### Matching a required band gap of BaAl2O4 (P6_322) through the share of Al replaced by Ga

This search looked for the share of Al replaced by Ga that gave BaAl2O4 (P6_322) a band gap of 5.589 eV, within 0.040 eV. The band gap was calculated with HSE06, using the unnamed code. Runs were possible only at the settings 0, 25, 50, 75 and 100 %, so the calculations were limited to these values.

I started at 50 %, which gave 5.254 eV.

The value was below the target. Since one run could not show the direction, a second run was made at 0 %, which gave 5.603 eV.

Since this lay within the tolerance, no further runs were needed, and two runs had been made in total.

Interpolating between the runs, exactly 5.589 eV would have been reached at about 2.0 %.